## Adjusting biaxial strain in the (001) plane to reach a target minimum direct gap in CsAuBr3 (I4/mmm)

The task is to find the biaxial strain in the (001) plane that brings the minimum direct gap of CsAuBr3 (I4/mmm) to 0.525 eV within 0.010 eV. To this end, calculations were performed with r2SCAN in VASP. Runs are possible at -2.4, -1.6, -0.8 and 0 % and at no other settings.

The initial run was made at 0 % and produced 0.682 eV.

The first run used the setting at one end of the range, and its value came out too high. That leaves only the settings on one side, so -0.8 % is tried next. It gives 0.606 eV.

On a straight-line estimate through the last two results, the target lies at about -1.65 %. The next run was therefore made at -1.6 %, the nearest possible setting, and gave 0.532 eV.

This lies within the tolerance of the target, and the search is concluded after three runs.